Using PET-OMAD-S in UPET 0.3.1, we search for the biaxial strain in the (001) plane at which the volume per atom of Si2GeN4 (Cc) equals 10.17 Å³ to within 0.03 Å³. We should keep in mind that runs are possible only at -2, -1, 0, +1 and +2 %.

Our first run is made at -2 % and returns 9.88 Å³.

To correct a value that is too low, we use the fact that stretching a crystal usually gives it more volume. It points to 0 % as the next setting, for which we find 10.16 Å³. This meets the target of 10.17 Å³ within the tolerance, which brings the search to an end.